The aim is to find the biaxial strain in the (11-20) plane that gives TiNb2MoN4 (P3m1) a density of 7.610 g/cm³, within 0.010 g/cm³. This is worked out with a series of calculations using PET-MAD-S 1.6 in UPET 0.3.1. The possible settings are -1, -0.5, 0, +0.5 and +1 %. Runs at other values are not an option.

The search opens at 0 %, with a result of 7.715 g/cm³. Physics gives a clear hint here, since stretching a crystal usually lowers its density. As the value so far is too high, the next step is +1 %, which yields 7.605 g/cm³. That is close enough, and the search ends.